Which of 13 crystals that contain selenium has a density of 3.0 g/cm³, within 0.1 g/cm³? We calculated the density with r2SCAN in GPAW 26.7.0, one candidate at a time.

The known values of the mean atomic mass for the candidates are given in the following table.

```
candidate    structure  mean atomic mass (u)
GeBi2Se4         I-4m2                115.21
Ga2CuAgSe4         I-4                 78.34
Na6ZnSe3S       P6_3mc                 42.94
Zn3SeS2         P6_3mc                 56.54
ZnCdSe2          P-4m2                 83.93
ZrSnSe4           Cmmm                 87.64
CdSnTeSe        P4/mmm                109.42
RbScSe2           R-3m                 72.09
GaSe            I4/mcm                 74.35
Cu2HgSnSe4       I-42m                 95.28
CdCu2SiSeO3         Cm                 49.32
TiCdCu2Se4       I-42m                 75.41
Hg4Se3S          P-43m                133.92
```

Among crystals that contain selenium, a higher mean atomic mass has mostly been found together with a higher density in earlier results, and the selection of candidates was guided accordingly.

1. The calculation for Cu2HgSnSe4, taken first, gives 6.4 g/cm³.
2. With the value above the target, the search moved to Na6ZnSe3S, a crystal with a lower mean atomic mass (42.94 u), which gives 3.0 g/cm³.

As this value matches the target within the tolerance, the search ends with this crystal, after two runs in total.